Finding the strain along [100] under uniaxial stress that gives TiSiO4 (Cmmm) a chosen maximum zone-centre phonon frequency without LO shift

For TiSiO4 (Cmmm), the question is which strain along [100] under uniaxial stress gives a maximum zone-centre phonon frequency without LO shift of 826.6 cm⁻¹ within 0.9 cm⁻¹. It is answered with PBE calculations, run in VASP. Runs are possible at -2.25, -1.5, -0.75 and 0 %, and not at any setting in between.

The first run, at -0.75 %, gives 831.6 cm⁻¹. With the result too high and only one point so far, a second run at 0 % is needed. It yields 826.5 cm⁻¹. Since this falls within the tolerance, the search is complete after two runs.